### Search over biaxial strain in the (10-10) plane for a target band gap in AlInO3 (R32)

Goal: a band gap of 2.491 eV (within 0.010 eV) for AlInO3 (R32), reached by changing the biaxial strain in the (10-10) plane. Calculations were done with PBE in CP2K 2026.2. All calculations started from structures that had been relaxed with PBEsol. Runs were only possible at -2, -1, 0, +1 and +2 %.

A first run was made at 0 % and gave 2.565 eV. Because the value was too high and one run gave no direction, we made a second run at -1 %. It came out at 2.603 eV. From a linear estimate through the last two runs, the target lay at about +1.9 %. We ran the nearest available setting, +2 %, and got 2.375 eV.

Since the target fell between the values at 0 % and +2 %, we tried +1 %, which lies between them, and got 2.490 eV. That met the target: +1 %, with 2.490 eV, after four runs. Interpolated between the runs, exactly 2.491 eV would be reached at about +0.99 %.